Using HSE06 in VASP 6.6.1, we determine the biaxial strain in its plane at which PtSe2 (single layer) attains an electron affinity of 4.421 eV, to within 0.010 eV. All crystal structures are relaxed beforehand with PBE. We compute this quantity only at 0, +1.2, +2.4 and +4.8 %.

Starting at 0 %, we obtain a value of 4.271 eV.

The search starts at one end of the range, where the value turns out too low. The remaining settings all lie on one side, and the run with +2.4 % returns 4.417 eV. The result meets the tolerance, and no further runs are needed.